Pressure as a handle on the volume per atom of AlCuO2 (P6_3/mmc)

The question here is which pressure brings the volume per atom of AlCuO2 (P6_3/mmc) to 9.38 Å³, with a tolerance of 0.03 Å³. The runs were done with LDA in SIESTA 5.4.2. The set of possible settings is limited to 0, 4, 8 and 12 GPa.

The search begins with a run at 8 GPa, which gives 9.22 Å³.

The current result is too low. We know that pressure lowers the volume per atom, so we move to 4 GPa, and the value there is 9.40 Å³.

That is close enough to the target of 9.38 Å³, and the search stops.